Which shear strain between [110] and [001] gives BeTe (zinc blende) a band gap of 2.67 eV, within 0.02 eV? Runs with HSE06 in VASP settle it. You can run the calculation at 0, +2.25, +4.5 and +6.75 %, but at no other setting.

We start at +2.25 % and obtain 2.57 eV.

Too low. With a single point the direction is unknown, so we try +4.5 %, which gives 2.43 eV.

From a straight line through the last two points, the target lies at about +0.6 %. At 0 %, the nearest available setting, the run gives 2.67 eV.

That meets the target 2.67 eV within the tolerance. Search complete after three runs.